The aim is to find, among 8 crystals of space group I4mm, one with a maximum zone-centre phonon frequency without LO shift of 1196 cm⁻¹, within a tolerance of 10 cm⁻¹. The calculations use CHGNet 0.3.0 in the chgnet package and are done one candidate at a time. The mean nearest-neighbour distance of each candidate is known from earlier calculations and is listed below.

```
candidate  mean nearest-neighbour distance (Å)
LaScZnO4                                 1.986
VWO5                                     1.856
WSiO5                                    1.731
NbWO5                                    1.907
Ca3HfMoO7                                2.117
HfMoO5                                   1.881
LaScCdO4                                 2.045
SrMnInO4                                 2.045
```

For crystals of space group I4mm, earlier results suggest that a larger mean nearest-neighbour distance usually comes with a lower maximum zone-centre phonon frequency without LO shift, and the search follows this.

The search begins with NbWO5, and the result is 1087 cm⁻¹. The value lies below the target. The next candidate, VWO5, has a smaller mean nearest-neighbour distance of 1.856 Å and yields 1009 cm⁻¹. With VWO5 the value moved the wrong way, despite its mean nearest-neighbour distance. Other factors matter too, and the search goes on. Since the value falls short of the target, WSiO5 was taken next because of its smaller mean nearest-neighbour distance of 1.731 Å. The result is 1198 cm⁻¹. That matches the target of 1196 cm⁻¹, so this crystal is the one sought.